We calculate the volume per atom of HfGeO4 (Cmmm) with WC in SIESTA 5.4.2 at several values of the biaxial strain in the (001) plane until it equals 11.420 Å³ within 0.020 Å³. Runs are possible only at 0, +1, +2 and +3 %.

Start at 0 %, which gives 11.105 Å³. So far the value is too low, and stretching a crystal usually gives it more volume. This points to +2 %, giving 11.418 Å³. This lies within the tolerance. Done after two runs.